Which of 14 crystals of three elements reaches a density of 5.0 g/cm³, within 0.3 g/cm³? PET-OMAD-S calculations in UPET 0.3.1 test one candidate at a time.

Known mean atomic mass of the candidates:

\begin{tabular}{lrr}
\hline
candidate & structure & mean atomic mass (u) \\
\hline
Li4ICl3 & Pm-3m & 32.6 \\
ZrTi2C3 & P-3m1 & 37.2 \\
TaV4Si3 & I4/mcm & 58.6 \\
Si5PbN8 & F-43m & 32.8 \\
Zn3Pt4Si3 & P2/m & 106.1 \\
LiZnPd2 & Heusler & 71.3 \\
HfTa3N4 & R-3m & 97.2 \\
PdPtSi2 & Pmn2\_1 & 89.4 \\
Sr10Si3Ge3 & F222 & 73.6 \\
Zr2Al3Ga3 & I-4m2 & 59.1 \\
B3P2N & Cmc2\_1 & 18.1 \\
KSbO3 & R-3 & 41.8 \\
K2MoO4 & spinel & 34.0 \\
Cu6AsP3 & R-3m & 54.9 \\
\hline
\end{tabular}

Among crystals of three elements, those whose mean atomic mass is higher have mostly shown a higher density in earlier results. The search uses this as a guide.

First up is K2MoO4, at 3.3 g/cm³.

The result is too low. Next comes KSbO3, whose mean atomic mass is higher (41.8 u). It gives 4.5 g/cm³.

Since the result falls short of the target, the next candidate is chosen with a higher mean atomic mass. This is TaV4Si3, with a mean atomic mass of 58.6 u, and its calculation yields 7.2 g/cm³.

To come down, the next choice is Cu6AsP3, whose mean atomic mass of 54.9 u is lower. It gives 5.9 g/cm³.

Outcome: none. By the search rule and the results so far, the mean atomic mass should lie between 41.8 u and 54.9 u. No remaining candidate has a mean atomic mass in that interval. The nearest value came from KSbO3 (4.5 g/cm³).